# Finding the biaxial strain in the (11-20) plane that gives ZnCdSeS (P3m1) a chosen minimum direct gap

Calculations with PBE in CP2K 2026.2 are used to find the biaxial strain in the (11-20) plane at which ZnCdSeS (P3m1) has a minimum direct gap of 0.56 eV. A deviation of up to 0.02 eV is accepted. Runs can only be done at -1.5, 0, +1.5 and +3 %.

The first setting is 0 %, and it gives 0.72 eV. The result is too high, but a single run does not show the direction. The next run, at −1.5 %, gives 0.74 eV. That step moved away from the target. So the next run goes the other way, to +1.5 %. It gives 0.56 eV. This is within the tolerance. The search is complete.